The aim is to find which of 12 crystals that contain beryllium has a band gap of 4.66 eV, within 0.20 eV. The band gap is calculated for one candidate at a time with PBEsol in VASP 6.6.1.

For each candidate, the formation energy has been determined in earlier calculations:

| candidate | formation energy (eV/atom) |
|---|---|
| Zn3BeS4 (P3m1) | −0.8467 |
| BeWO4 (F-43m) | −2.3641 |
| Be6TeS5 (Cm) | −0.9243 |
| Zn2BeHgTe4 (Pm) | −0.2785 |
| RbNaBeF4 (P6_3) | −3.0211 |
| MnBe3Au3Hg (R3) | 0.0281 |
| TiBeTeC (R3m) | 0.2731 |
| Zn2BeSe3 (I-4m2) | −0.6866 |
| ZnBeGaCuS4 (I-4) | −0.7773 |
| Zn2Be3Cd2Te7 (R3m) | −0.3088 |
| ZnBeS2 (I-42d) | −0.9473 |
| Ce2BeAs2Te (P-6m2) | −0.6085 |

Earlier results for crystals that contain beryllium show that a higher formation energy mostly goes with a smaller band gap. This tendency guided the choice of candidates.

Starting with Zn2BeHgTe4, the calculated value is 0.82 eV. This result is too low, so a crystal with a lower formation energy is taken next: BeWO4, with −2.3641 eV/atom. It gives 4.63 eV. As the result lies within the tolerance, the search ended with this crystal.